This search seeks the strain along [0001] under uniaxial stress for which the volume per atom of La2Lu2Y2O9 (P3m1) equals 14.354 Å³ within 0.020 Å³. All runs are PBE calculations in the unnamed plane-wave code. Only the settings -2.4, -1.2, 0, +1.2 and +2.4 % are available for calculation.

The first run, at -1.2 %, gives 14.383 Å³. The search has so far given a value that is too high. We used the fact that stretching a crystal usually gives it more volume to choose the next setting. That setting is -2.4 %. The result is 14.301 Å³. No available setting meets the target of 14.354 Å³ within the tolerance. The target falls between the results for -2.4 % and -1.2 %, which are adjacent settings. Of these two, -1.2 % comes closest, with 14.383 Å³. Linear interpolation places the target at about -1.6 %.